Na2LiAg2F5 (Imm2): lattice parameter b against pressure

Question: at which pressure does the lattice parameter b of Na2LiAg2F5 (Imm2) reach 4.68 Å, within 0.01 Å? Calculations with PET-OMat-S in UPET answer it. Calculations can be done at 0, 3, 6, 9 and 12 GPa and at no other settings.

At 0 GPa, the first run gives 4.81 Å. The current result is too high. This points to 3 GPa, because pressure usually shortens the lattice parameters, and the run at 3 GPa gives 4.74 Å.

Drawing a straight line through the last two results puts the target near 5.6 GPa. The closest available setting is 6 GPa, which gives 4.68 Å. With this result inside the tolerance, the search is complete.